Here the question is which of 11 films with (100) faces gives an ionisation energy of 6.5 eV. A deviation of 0.1 eV is allowed. The ionisation energy is calculated candidate by candidate, using LDA in CP2K.

For each candidate, the band gap has already been calculated. The values are collected below.

| candidate | crystal structure | film | band gap (eV) |
|---|---|---|---|
| SiGe5(100) | I-4m2 | 8.0 Å, H-capped | 1.2 |
| GaInSeS(100) | Pmn2_1 | 7.7 Å | 1.1 |
| ScBSe3(100) | I-4m2 | 3.6 Å | 0.4 |
| Sc2AlN3(100) | C2/m | 13.8 Å | 0.4 |
| GaIn2N3(100) | Cmc2_1 | 15.6 Å | 0.5 |
| BiPO4(100) | Cmcm | 10.5 Å | 3.0 |
| Sn2SeS(100) | Pmn2_1 | 6.2 Å | 0.7 |
| In3SbAsP(100) | Imm2 | 8.6 Å | 0.6 |
| Al3AsP2(100) | Pmn2_1 | 7.9 Å | 1.3 |
| SiO2(100) | rutile | 8.5 Å | 4.9 |
| Ga2O3(100) | C2/m | 12.1 Å | 2.2 |

The choice is guided by earlier results. In films with (100) faces, the band gap and the ionisation energy mostly rise together. A larger band gap points to a higher ionisation energy. The search begins with SiGe5(100). The ionisation energy is 4.1 eV. This lies below the target. A larger band gap should help. BiPO4(100) is taken next, with a band gap of 3.0 eV. The result is 7.7 eV. A straight line through the last two results puts the target at a band gap of about 2.4 eV. Among the crystals left, Ga2O3(100) comes nearest, at 2.2 eV. It gives 7.4 eV. The value is too high. The next crystal, Al3AsP2(100), has a smaller band gap: 1.3 eV. It gives 5.7 eV. The search ends here without a match. The results so far and the guiding rule place the wanted band gap between 1.3 eV and 2.2 eV. No untried candidate falls in that range. The closest result came from Al3AsP2(100), with 5.7 eV.